The minimum direct gap of SiC3 (P-4m2) as a function of biaxial strain in the (001) plane

The task is to find the biaxial strain in the (001) plane at which SiC3 (P-4m2) has a minimum direct gap of 2.88 eV, to within 0.04 eV. Calculations with GFN1-xTB, run in tblite 0.8.0, are used for this. The setting can take only the values 0, +1.5, +3 and +4.5 %, and each run uses one of these.

The search starts at +4.5 %. The result there is 2.80 eV. An extreme setting was used first, and the value it produced is below the target. Because no setting lies further out, the search proceeds inward to +1.5 %, which gives 3.14 eV. With the target enclosed by the runs at +1.5 % and +4.5 %, we run at +3 %, which lies between them, and obtain 3.01 eV. Results for the neighbouring settings +3 % and +4.5 % enclose the target of 2.88 eV, but no available setting lies within the tolerance. The best result is that of +4.5 %: 2.80 eV. A linear estimate places the target at about +3.9 %.

The table that follows summarizes every run above, ordered as performed.

```
strain (%)	minimum direct gap (eV)
4.5	2.80
1.5	3.14
3	3.01
```